Among 14 crystals of four elements, I'm looking for one whose effective hole mass comes to 1.823 mₑ, within 0.050 mₑ. Method: LDA in Quantum ESPRESSO 7.5, one candidate per run. Before these calculations, the structures had been relaxed with PBEsol.

We already have the minimum direct gap for all candidates from earlier calculations:

```
candidate   structure  minimum direct gap (eV)
YAlIn2N4         P3m1                    0.853
Ba3Nb2PbO9      P-3m1                    2.135
ScAl2InN4        P3m1                    1.701
ZrSi4GeN8          Pm                    2.626
WSn3Pb3O12         R3                    2.249
MgZrAl2O6      P4/mmm                    2.660
Si2GeSnO8          Pm                    2.276
Li2TaNbO6         R-3                    2.968
Tl2Au2SnS4       Ibam                    1.063
BaTi2PbO6        I4mm                    2.004
NaIn2AgS4        C2/m                    0.858
YScAlN3          Imm2                    1.007
ScHf2AuO6        Pmm2                    1.774
Al2GeSnO6          R3                    1.946
```

Guide for the choice: in earlier results for crystals of four elements, those with a larger minimum direct gap mostly also have a larger effective hole mass.

First candidate: NaIn2AgS4. Its effective hole mass comes out at 0.839 mₑ.

The result is below the target, so the next candidate should have a larger minimum direct gap. ScHf2AuO6 has 1.774 eV and comes out at 1.872 mₑ.

So this crystal is the one, and no further candidates need checking.